**Finding the biaxial strain in the (0001) plane for a target mean nearest-neighbour distance in GeC (P3m1)**

The goal is a mean nearest-neighbour distance of 1.933 Å for GeC (P3m1), within 0.003 Å. The setting varied is the biaxial strain in the (0001) plane. Calculations use PBEsol in the unnamed plane-wave code. Only the settings -4.5, -3, -1.5 and 0 % are available for runs.

A first calculation is made at 0 %. It returns 1.975 Å.

The value so far is too high. Since stretching a crystal usually moves its atoms apart, the next setting is taken from the side this points to. That setting is -3 %. It gives 1.933 Å.

This value lies within the tolerance. The search is complete after two runs.